# Share of Se replaced by Te needed for a target volume per atom of AlCuSeS (P-4)

Which share of Se replaced by Te brings the volume per atom of AlCuSeS (P-4) to 19.9 Å³, within 0.1 Å³? Calculations with r2SCAN, done in VASP, settle this. Calculations can be done at 0, 25, 50, 75 and 100 % and at no other setting.

Start at 25 %. The run gives 20.6 Å³.
The result lies above the target. A second run at 50 % is needed to find the direction. It gives 21.2 Å³.
The value moved away from the target. So the next run goes the other way, to 0 %. It gives 19.9 Å³.
The result is close enough to the target. No further run is needed.